To find which of 12 crystals of space group R-3m that contain antimony reaches a Young's modulus of 44 GPa (within 5 GPa), candidates were run one by one with MACE-MPA-0 in MACE.

Known values of the volume per atom, from earlier calculations, are as follows.

| candidate | volume per atom (Å³) |
|---|---|
| InFeCo4NiSb | 13.04 |
| Sb | 32.37 |
| InCo4Ni2Sb | 12.84 |
| Cs5AuSb2 | 46.30 |
| CaAg4Sb2 | 22.81 |
| Na2Li4InSb | 20.97 |
| CaZrSb2 | 28.27 |
| KSbO2 | 17.32 |
| LaYSb2 | 32.54 |
| PbSb2O6 | 13.55 |
| Cd6Sb3As | 30.74 |
| B6Sb | 10.60 |

As earlier results for crystals of space group R-3m that contain antimony show, a larger volume per atom usually means a lower Young's modulus. Candidates are chosen with this in mind.

KSbO2 was calculated first and gives 84 GPa.

With the result too high, the search moves to CaAg4Sb2, whose volume per atom is 22.81 Å³, a larger value. It yields 31 GPa.

Linear estimate from the last two results: a volume per atom of about 21.46 Å³. The closest candidate left is Na2Li4InSb, at 20.97 Å³, which yields 43 GPa.

This is the crystal the search was looking for, so it ends here.